The in-plane stress of Al2Ga3InAs6 (P3m1) should reach 1.1 GPa, within 0.1 GPa. The biaxial strain in the (11-20) plane needed for this is found from PBEsol calculations in VASP. Calculations are available only at the following settings: -1, -0.5, +0.5 and +1 %.

A first run is made at -0.5 %. It gives -0.7 GPa. The value so far is too low. Since more stretching needs more tensile stress, the next run uses +0.5 %, which gives 0.7 GPa.

A linear estimate from the last two runs points to about +0.79 %. The closest setting available is +1 %, which gives 1.4 GPa. Between the adjacent settings +0.5 % and +1 % the result passes through 1.1 GPa, but neither setting gives a value within the tolerance. The best available choice is +1 %, at 1.4 GPa. The target would be reached at about +0.79 % on a straight line between the two results.